Using UPET with PET-OMat-S, several runs were made to find the biaxial strain in the (0001) plane at which TbTe (WC type) has a density of 8.09 g/cm³, allowing a difference of 0.01 g/cm³. It should be kept in mind that runs are possible only at -3, -2, -1 and 0 %.

The first run, at 0 %, gives 8.00 g/cm³. Because stretching a crystal usually lowers its density, and the value at this point is too low, it makes sense to move to −1 %. This run gave 8.09 g/cm³. With 8.09 g/cm³ at −1 %, the target is met, and the search ends after two runs.